For Nb4BPTe2 (P-3m1), we look for the biaxial strain in the (0001) plane at which the density comes to 7.68 g/cm³ within 0.01 g/cm³. All runs use PET-OMat-S and are done in UPET. Runs can be done at -1.5, -0.75, 0, +0.75 and +1.5 %, but not at any setting in between or beyond.

We start at 0 % and get 7.57 g/cm³.

The value we have is too low, and we know that stretching a crystal usually lowers its density. That points us to −1.5 %. This run gives 7.68 g/cm³.

This lies within the tolerance, and we stop here after two runs.